For Al2AsP (P3m1), the aim is a volume per atom of 21.98 Å³, within 0.07 Å³, and the biaxial strain in the (0001) plane needed for it is sought through calculations with r2SCAN in the unnamed code. Runs could be performed at -2, -1, 0, +1 and +2 % and at no other settings.

A first calculation at 0 % gives 21.69 Å³. Here the value was too low, and stretching a crystal usually gives it more volume. The next setting chosen on that basis was +2 %, giving 22.35 Å³. On a straight line through the two latest results, the target falls at about +0.9 %, and the run at +1 %, the nearest available setting, gives 22.02 Å³. That result is within the tolerance, and no further runs were needed.